Calculations in VASP 6.6.1 with rev-vdW-DF2 are used here. They should find the number of layers at which CaCl2 (R-3m) reaches a band gap of 5.314 eV, within 0.030 eV. For this search, the available settings are 1, 2, 3 and 5 layers. Values in between cannot be calculated.

Run one is at 1 layer. It yields 5.740 eV.

At the end of the range, the first run gave a value that is too high. That leaves settings on one side only. Next is 3 layers, which gives 5.324 eV.

Close enough. The target of 5.314 eV is reached, and the search ends after two runs.